The mean nearest-neighbour distance of ZrSiC2 (Cm) should come to 1.9859 Å (tolerance 0.0007 Å). The pressure is varied, and each setting is calculated with PBE in GPAW. The available settings are 0, 1.5, 3 and 6 GPa, and no others can be run.

At 0 GPa the result is 1.9937 Å.

So far the value is too high. Known from physics: pressure usually brings the atoms closer together. Next run uses 3 GPa and gives 1.9863 Å. This meets the target of 1.9859 Å. Search ends.